**Searching crystals of space group P3m1 that contain sulfur for a target minimum direct gap**

This search covers 10 crystals of space group P3m1 that contain sulfur. The goal is a minimum direct gap of 2.666 eV, within 0.040 eV. Each candidate is calculated in turn with r2SCAN+rVV10 in VASP. The structures used here come from an earlier relaxation with r2SCAN+D3(BJ). The mean atomic mass is already known for each candidate. It is listed below.

```
candidate   mean atomic mass (u)
Ga8Te4Se3S                 83.57
Al4Se3S                    47.11
HfSn2SeS5                  72.80
In4Se3S                    91.03
Sn4TeS7                    68.91
MoSeS                      68.99
Zr2Sn2SeS7                 60.27
Al8Te4Se3S                 62.20
In8Te4Se3S                106.12
GaIn3Se3S                  85.39
```

For crystals of space group P3m1 that contain sulfur, earlier data link mean atomic mass and minimum direct gap in opposite directions. A higher mean atomic mass mostly comes with a smaller minimum direct gap. The search follows this link. The first candidate is GaIn3Se3S. Its minimum direct gap comes out as 0.908 eV. The value falls short of the target. The search moves to a lower mean atomic mass. Al4Se3S has 47.11 u and gives 2.678 eV. This crystal meets the target. No further candidates were checked.